Mean nearest-neighbour distance of KMgF3 (cubic perovskite) as a function of pressure

The question is which pressure brings the mean nearest-neighbour distance of KMgF3 (cubic perovskite) to 2.076 Å, within 0.003 Å. It is answered with PBEsol+D3(BJ) in GPAW 26.7.0. The data set covers 0, 3, 6 and 9 GPa and no other settings.

The first run, at 3 GPa, gives 2.117 Å. Because pressure usually brings the atoms closer together, a value that is too high calls for a move to 6 GPa. The run with 6 GPa gives 2.095 Å. Drawing a straight line through the last two results puts the target near 8.6 GPa. The closest setting we can use is 9 GPa. The result is 2.076 Å. That is within the tolerance. In total the search took three runs.

The following table gives every run in order.

\begin{tabular}{lr}
\hline
pressure (GPa) & mean nearest-neighbour distance (Å) \\
\hline
3 & 2.117 \\
6 & 2.095 \\
9 & 2.076 \\
\hline
\end{tabular}